This section searches 13 crystals of two elements for one with a density of 5.00 g/cm³ to within 0.30 g/cm³, calculating the density of each candidate in turn with r2SCAN+D3(BJ) in VASP.

Each candidate is listed with its mean atomic mass, which is already known.

\begin{tabular}{lrr}
\hline
candidate & structure & mean atomic mass (u) \\
\hline
SiC & wurtzite & 20.05 \\
PtSe2 & CdI2 type & 117.67 \\
Si16C & P1 & 27.14 \\
GaF & zinc blende & 44.36 \\
InPd & rock salt & 110.62 \\
HfSb2 & P4/nmm & 140.67 \\
TiAl & CsCl type & 37.42 \\
TiCd & P4/nmm & 80.14 \\
ZnAu & CsCl type & 131.18 \\
MoS2 & P6\_3/mmc & 53.36 \\
SiF & R-3m & 23.54 \\
SnSe2 & CdI2 type & 92.22 \\
MoSe2 & P6\_3/mmc & 84.63 \\
\hline
\end{tabular}

Among crystals of two elements, a higher mean atomic mass mostly goes with a higher density, according to earlier results. The choice of the next candidate follows this trend.

Run 1: ZnAu, density 14.25 g/cm³. The value is above the target. The next candidate, SiC, has a lower mean atomic mass (20.05 u) and gives 3.26 g/cm³. From the last two results, a linear estimate places the target at a mean atomic mass of about 37.64 u. The candidate nearest to this is TiAl, with a mean atomic mass of 37.42 u. It gives 3.96 g/cm³. A straight line through the previous two results gives a mean atomic mass of about 63.23 u for the target. Next is MoS2 (53.36 u), the nearest remaining, with 4.95 g/cm³. This crystal satisfies the tolerance for the target value 5.00 g/cm³, which ends the search after four runs.